Among 8 films that contain aluminium, I looked for one with an ionisation energy of 5.15 eV (within 0.01 eV), calculating the candidates one after another with PBEsol+D3(BJ) in VASP. These calculations start from structures that had already been relaxed with PBE.

Earlier calculations already give the band gap for every candidate, as listed here:

```
candidate        crystal structure    film  band gap (eV)
Al2InP2N(11-20)               P3m1   5.6 Å           0.62
Al6SbAs4P(010)                  Cm  12.3 Å           0.82
AlInAs2(11-20)                 R3m   6.3 Å           0.45
AlGa2As2N(100)               I-4m2   3.8 Å           0.38
Al2Ga3As5(100)                Imm2   8.1 Å           1.08
AlInO3(010)                     Cc  12.3 Å           2.03
Al2CS(11-20)                   R3m   6.9 Å           1.07
Al2InN3(11-20)                P3m1   9.8 Å           1.11
```

Among films that contain aluminium, earlier results indicate that a larger band gap usually goes with a higher ionisation energy. That trend is used to guide the search.

AlInO3(010) was calculated first and gives an ionisation energy of 6.56 eV. That is too high, so the next candidate should have a band gap that is smaller: Al6SbAs4P(010), with 0.82 eV. It gives 5.21 eV. A linear estimate from the last two results points to a band gap of roughly 0.77 eV. The nearest remaining crystal is Al2InP2N(11-20) (0.62 eV), and its result is 5.15 eV. This is the crystal we were looking for, so the search stops here.